Using VASP with PBE+rVV10L, we calculate the mean nearest-neighbour distance of 12 crystals of space group P3m1 one at a time until one comes within 0.030 Å of 2.589 Å. Each candidate's mean atomic mass is known in advance, as the following table shows.

| candidate | mean atomic mass (u) |
|---|---|
| Si2Sn | 58.3 |
| PtSnSe4 | 104.9 |
| Nb2Te3Se | 107.9 |
| Mo2TeSe3 | 92.7 |
| TiWTe2Se2 | 107.5 |
| SiC | 20.0 |
| Ga3InTe4 | 104.3 |
| PtTeO | 112.9 |
| PtSnTe4 | 137.4 |
| PtSnS4 | 73.7 |
| InAlN2 | 42.5 |
| Zn2TeSe | 84.3 |

Earlier work on crystals of space group P3m1 suggests a helpful rule for them: where the mean atomic mass is higher, the mean nearest-neighbour distance is mostly larger as well. This guides the choice. Our first calculation, for Ga3InTe4, yields 2.645 Å. Too high, so a lower mean atomic mass is called for. The next choice is Mo2TeSe3, at 92.7 u, and it yields 2.574 Å. It therefore matches the target of 2.589 Å, and the search is complete.